Among 11 crystals of two elements, we calculate the mean nearest-neighbour distance of one candidate at a time with PET-OMat-S in UPET, looking for one within 0.0200 Å of 2.4840 Å. To guide the search, the mean atomic mass of each candidate is listed below:

| candidate | structure | mean atomic mass (u) |
|---|---|---|
| Ni3Cu4 | C2/m | 61.5 |
| Cu2Pt | I4/mmm | 107.4 |
| RhRu | Cmmm | 102.0 |
| V3Pd | Pm-3n | 64.8 |
| Cr5Co | Cmmm | 53.2 |
| MgSb2 | Amm2 | 89.3 |
| SmS | rock salt | 91.2 |
| AlP | wurtzite | 29.0 |
| LiF | rock salt | 13.0 |
| Re2W | Fmmm | 185.4 |
| Mn3Zn | I4/mmm | 57.5 |

Previous results give us a rule of thumb for crystals of two elements. When their mean atomic mass is higher, their mean nearest-neighbour distance is mostly larger too, and this guides the choice.

Our first calculation, for RhRu, gives 2.6658 Å. The value lies above the target. A crystal with a lower mean atomic mass should help, so V3Pd (64.8 u) is next, giving 2.4728 Å. This crystal fits the target of 2.4840 Å, and the search ends here.